## Films that contain zinc screened for a wanted electron affinity

The aim was to find, among 9 films that contain zinc, a crystal with an electron affinity of 3.9 eV within 0.1 eV. Calculations used PBEsol+D3 in SIESTA 5.4.2, one candidate after another. Before these calculations, the structures were relaxed with PBE. We list below the band gap of each candidate. The values come from earlier calculations.

```
candidate,crystal structure,film,band gap (eV)
MgZn4SeS4(11-20),R3m,3.9 Å,3.412
ZnS(10-10),P6_3mc,6.7 Å,2.404
Zn3CdO4(11-20),P3m1,6.7 Å,1.236
Zn2CdO3(11-20),P3m1,5.1 Å,1.334
ZnO(10-10),wurtzite,11.4 Å,1.083
MgZn3Se2S2(11-20),P3m1,6.0 Å,2.695
Mg2ZnCdO4(11-20),P3m1,8.4 Å,1.472
ZnCdO2(11-20),R3m,6.9 Å,1.025
MgZnO2(11-20),P3m1,4.9 Å,2.250
```

Earlier results for films that contain zinc show that those with a larger band gap mostly have a smaller electron affinity. We used this to guide the choice.

The first calculation, for ZnO(10-10), gives 4.8 eV. The result exceeds the target. MgZnO2(11-20), with its larger band gap of 2.250 eV, gives 3.1 eV. A linear estimate places the target near a band gap of 1.701 eV. The closest remaining candidate is Mg2ZnCdO4(11-20), with 1.472 eV, which gives 3.9 eV. The result is within the tolerance, so the search ends with this crystal after three runs.